Which of the crystals of three elements reaches a target Debye temperature

Among 10 crystals of three elements, we look for a Debye temperature of 375 K within 30 K, computing each candidate with HISS in the unnamed plane-wave code.

Before the search starts, we list the mean nearest-neighbour distance of each candidate from earlier calculations.

```
candidate,mean nearest-neighbour distance (Å)
Y3InO (Pm-3m),2.58
Mg3ZnSi2 (Pn-3m),2.70
Mg2Sc6N (Fm-3m),2.43
Mg2Sc6O (Fm-3m),2.44
CaSiO3 (cubic perovskite),1.92
TiAlAg2 (P4/mmm),2.80
HfCdN2 (P3m1),2.17
BaMgAl3 (I-4m2),2.90
Ti2VC3 (Immm),2.09
HfSnO4 (Cmmm),2.05
```

Among crystals of three elements, a larger mean nearest-neighbour distance has mostly gone together with a lower Debye temperature in earlier results, and the search makes use of this. For Mg3ZnSi2, the first candidate, we obtain a Debye temperature of 505 K. Since the result is too high, we go to a larger mean nearest-neighbour distance: BaMgAl3, at 2.90 Å, gives 394 K. This crystal matches the target of 375 K, and the search stops after two runs.